## Finding the pressure at which YAlN2 (P3m1) reaches the wanted density

The task is to find the pressure giving YAlN2 (P3m1) a density of 4.367 g/cm³, to within 0.020 g/cm³. Runs are done with PBEsol in VASP. Calculations can be run at 0, 1.5, 3 and 6 GPa and at no other settings.

We start at 0 GPa and obtain 4.241 g/cm³.

It is known that pressure raises the density. With the value too low, the next setting is 3 GPa, and it gives 4.331 g/cm³.

Right direction, too short a step. We continue to 6 GPa and get 4.416 g/cm³.

Neither 3 GPa nor 6 GPa, adjacent among the available settings, comes within tolerance of the target, although 4.367 g/cm³ lies between their results. The nearer one is 3 GPa (4.331 g/cm³). Interpolating linearly, the target would be reached at about 4.3 GPa.

Each run from this report appears below in the sequence in which it was made.

| pressure (GPa) | density (g/cm³) |
|---|---|
| 0 | 4.241 |
| 3 | 4.331 |
| 6 | 4.416 |